Among 14 crystals of three elements, the target is a band gap of 0.441 eV to within 0.100 eV. Calculations use LDA in GPAW 26.7.0 and treat one candidate at a time. Crystal structures were taken from earlier PBE relaxations.

The mean atomic mass of each candidate is known in advance:

```
candidate  structure  mean atomic mass (u)
TiSiO4         P-3m1                 23.32
AlAsO4        P3_121                 27.65
ZnGeO2          P3m1                 42.50
TiIrO4          Cmmm                 50.68
MgCdTe2       Pmn2_1                 97.98
In2AuSn        P-3m1                136.33
ScTaGe4         F222                 86.07
TaGaO4        Cmc2_1                 52.44
Mg4As2S       P4/mmm                 39.87
GaIn2As3        P3m1                 87.35
Hf3SnO8         Pmm2                 65.18
In2Si2O7        C2/m                 36.16
Sn2CO6          C222                 38.38
TaW3Si8         Pmmm                 79.76
```

The search draws on a trend seen earlier for crystals of three elements: a higher mean atomic mass mostly comes with a smaller band gap. For TiIrO4, the first candidate, the band gap comes out at 0.000 eV. The result falls short of the target. Moving to a lower mean atomic mass, we take Sn2CO6 (38.38 u), which gives 1.398 eV. A linear estimate from the last two results points to a mean atomic mass near 46.80 u. The closest remaining candidate is ZnGeO2, at 42.50 u, with 0.436 eV. This value matches the target of 0.441 eV within the tolerance, so the search ends with this crystal.